**Screening crystals of four elements for a given volume per atom**

Which of these 13 crystals of four elements has a volume per atom of 33.0 Å³, within 0.9 Å³? We calculate the volume per atom with PET-MAD-S 1.6 in UPET 0.3.1, one candidate at a time.

To guide the search we use the mean atomic mass, already known for each candidate and listed below.

```
candidate    structure  mean atomic mass (u)
ZrHf2TiSi4        Pmm2                    76
ZrHfNbN3          P3m1                    67
AlBSbP            Pmm2                    48
AlIn3B2N6           Cm                    40
Y2Sc2InN5         Immm                    45
Ga6Sb3As2P          Pm                    80
Cd3Hg2Te4S          Cm                   128
ZrHfTi3N5         Imm2                    48
NaLaAl2Ge2        Pmm2                    60
AlGa3InP5          R3m                    51
AgAuB4C4          P2/m                    40
Mg2Zn2TeSe3         Cm                    68
K2SiPbTe4         C2/m                   103
```

For crystals of four elements, earlier results give a useful rule: the mean atomic mass and the volume per atom mostly rise together, so a higher mean atomic mass points to a larger volume per atom. We let this guide the search. The search starts at Y2Sc2InN5, and the volume per atom we obtain is 13.0 Å³. That is too low, so we turn to a crystal with a higher mean atomic mass: K2SiPbTe4, with 103 u. It gives 33.6 Å³. That is within the tolerance, so this crystal is the one we wanted.